Selecting among crystals that contain indium by transverse speed of sound

The task is to find which of 12 crystals that contain indium has a transverse speed of sound of 2.937 km/s, within 0.100 km/s. The transverse speed of sound is calculated for one candidate at a time with PET-MAD-S 1.6 in UPET.

Earlier calculations provide the volume per atom for the candidates as follows.

| candidate | structure | volume per atom (Å³) |
|---|---|---|
| Al2In4Sb5P | P3m1 | 31.449 |
| Al5In2SbAsP5 | Cm | 23.375 |
| AlIn3SbAs3 | P3m1 | 28.503 |
| Al3In2As3P2 | Imm2 | 23.956 |
| Zn2InCd3Pt2 | I4mm | 17.618 |
| In4Se3S3 | R32 | 23.972 |
| ScAl4InN6 | C2/m | 9.531 |
| Y2ScInN4 | Pmmm | 13.423 |
| Sc5InN6 | C2/m | 11.505 |
| Li2AlInS4 | I-4 | 21.321 |
| In2Ru | P4/mmm | 21.298 |
| Lu2InN3 | P-3m1 | 12.926 |

Earlier results for crystals that contain indium show that those with a larger volume per atom mostly have a lower transverse speed of sound. The search uses this to choose the next candidate. First calculated is Al5In2SbAsP5. Its transverse speed of sound comes out as 3.206 km/s. To lower the result, the search moves to a larger volume per atom, choosing Al3In2As3P2 (23.956 Å³). Its result is 2.931 km/s. The value meets the target 2.937 km/s within the tolerance, so this crystal is the result of the search.